**How the pressure can be chosen to give GaAs (zinc blende) a set band gap**

Our aim is to find the pressure at which GaAs (zinc blende) has a band gap of 1.374 eV, within 0.030 eV. To this end we carry out a series of r2SCAN+rVV10 calculations in VASP 6.6.1. The calculations, however, can be carried out only at 0, 2, 4 and 6 GPa, so any answer has to come from among these settings.

We begin at 0 GPa, where the calculation yields 1.002 eV. A value that is too low at an end of the range tells us which way to go, since settings exist on one side only. The next step is 2 GPa, and this run gives 1.205 eV. By a linear estimate from the last two runs, the target should lie at about 3.7 GPa. The run at 4 GPa, the nearest setting available, gives 1.389 eV. Since this is within the tolerance of the target, the search ends at this point.

It is helpful to see the whole sequence at once, so the table below gives each run described above in the order in which it was carried out.

| pressure (GPa) | band gap (eV) |
|---|---|
| 0 | 1.002 |
| 2 | 1.205 |
| 4 | 1.389 |